The aim is to identify one of 8 crystals with the spinel structure that contain oxygen with a bulk modulus of 200 GPa, accurate to 2 GPa, and PBEsol calculations in the unnamed code are carried out candidate by candidate.

The table below lists the mean nearest-neighbour distance of each candidate, taken from earlier calculations.

| candidate | mean nearest-neighbour distance (Å) |
|---|---|
| Mg2TiO4 | 1.907 |
| Ga2CuO4 | 1.972 |
| ZnIn2O4 | 2.066 |
| MgIn2O4 | 2.076 |
| In2CuO4 | 2.059 |
| Al2CuO4 | 1.917 |
| Cr2CdO4 | 2.014 |
| TiCo2O4 | 1.898 |

For crystals with the spinel structure that contain oxygen, earlier results show that the mean nearest-neighbour distance and the bulk modulus mostly move in opposite directions, with a larger mean nearest-neighbour distance usually coinciding with a lower bulk modulus, and the search made use of this. Calculated first, Cr2CdO4 has a bulk modulus of 184 GPa. As the result falls short of the target, the search turns to a crystal with a smaller mean nearest-neighbour distance, namely Ga2CuO4 (1.972 Å), and obtains 184 GPa. Too low a result leads next to Al2CuO4, whose mean nearest-neighbour distance of 1.917 Å is smaller, and the calculation gives 199 GPa. This crystal is therefore the one that was sought, and the search ended there.